A search was made among 9 crystals that contain lithium for an effective hole mass of 1.170 mₑ, within 0.100 mₑ, with each candidate calculated in turn using PBE in CP2K.

Values of the band gap for each candidate were available from earlier calculations and are listed in the following table.

| candidate | structure | band gap (eV) |
|---|---|---|
| LiAlO2 | P4_12_12 | 4.59 |
| LiZnP | half-Heusler | 1.34 |
| Li2NbOF5 | P3_1 | 4.13 |
| LiAg3O2 | R-3m | 0.82 |
| KLiZrN2 | P-4m2 | 1.98 |
| LiTa2AgO6 | Cmmm | 1.79 |
| Li8S3O | Pm-3m | 3.15 |
| Na3LiH4 | Pm-3m | 3.60 |
| LiZnAsO4 | I-4 | 2.94 |

The choice of candidates was guided by earlier results for crystals that contain lithium, in which the effective hole mass was mostly larger where the band gap was larger.

LiAg3O2 was calculated first, and its effective hole mass was found to be 0.629 mₑ.

The value lay below the target, so the search moved to a larger band gap. For LiZnP, with 1.34 eV, the calculation gave 0.216 mₑ.

The value for LiZnP departed from the target rather than approaching it, indicating that factors other than the band gap were involved. Being too low, the result led to the choice of KLiZrN2, a crystal with a larger band gap of 1.98 eV, which yielded 1.140 mₑ.

This crystal satisfied the requirement of 1.170 mₑ, and the search closed after three runs.